At which biaxial strain in the (001) plane does the band gap of YSc2InN4 (P2/m) reach 1.200 eV, within 0.004 eV? We answer this with r2SCAN calculations in VASP 6.6.1. Runs are restricted to 0, +1.2, +2.4 and +3.6 %, and no other settings can be requested.

At 0 %, the calculation gives 1.210 eV. +2.4 % is tried next and gives 1.154 eV. It was the only direction left, because the first run used an extreme setting and its value was too high. The target is bracketed by 0 % and +2.4 %. Running at +1.2 % yields 1.199 eV. This matches the target of 1.200 eV within tolerance. The search stops after three runs.